## Looking for the biaxial strain in the (001) plane that gives Co2CuO4 (spinel) the wanted volume per atom

This search looks for the biaxial strain in the (001) plane that brings the volume per atom of Co2CuO4 (spinel) to 9.602 Å³ (tolerance 0.006 Å³). Calculations use PET-OMat-S in UPET. The available settings are limited to -0.8, 0, +0.8 and +1.6 %, and the answer must be sought among these.

Starting point +0.8 %, result 9.582 Å³. With the value too low and knowing that stretching a crystal usually gives it more volume, we step over to +1.6 %. That run gives 9.604 Å³. Close enough to 9.602 Å³, so we're done.